**Selecting a crystal from crystals of space group Pm-3m by its elastic constant C44**

Which of 15 crystals of space group Pm-3m has an elastic constant C44 of 124 GPa, within 6 GPa? We calculate the elastic constant C44 one candidate at a time with HSE06 in the unnamed code.

For each candidate, the volume per atom has already been calculated, and these values are collected in the following table.

| candidate | volume per atom (Å³) |
|---|---|
| NbV3C4 | 9.4 |
| Sc3ZnO | 16.5 |
| Ti3SnC | 14.9 |
| Y3AlO | 20.9 |
| La3ScO | 27.0 |
| HfTi3CN3 | 10.1 |
| Lu3MgO | 21.1 |
| Zr3HfCN3 | 12.0 |
| HfTa3CN3 | 10.9 |
| Y3ZnN | 21.8 |
| Y3CdN | 22.5 |
| La3GaO | 25.0 |
| Y3InO | 21.7 |
| Y3MgN | 23.2 |
| MgSc3O | 17.9 |

Earlier results for crystals of space group Pm-3m show that those with a larger volume per atom mostly have a lower elastic constant C44, and this guided the choice of candidates.

The first candidate is HfTi3CN3, whose elastic constant C44 comes out as 187 GPa. To bring the result down, we choose a crystal with a larger volume per atom, Sc3ZnO at 16.5 Å³, which gives 86 GPa. From the last two results, a linear estimate suggests a volume per atom of about 14.1 Å³. Among the remaining crystals, Ti3SnC (14.9 Å³) lies nearest and gives 3 GPa. The result for Ti3SnC runs against the rule of thumb and away from the target, indicating that the volume per atom does not fully determine it. The search proceeds. To raise the result, we choose a crystal with a smaller volume per atom, HfTa3CN3 at 10.9 Å³, which gives 126 GPa. Its value matches the target of 124 GPa within the tolerance, so this crystal is the one the search was looking for.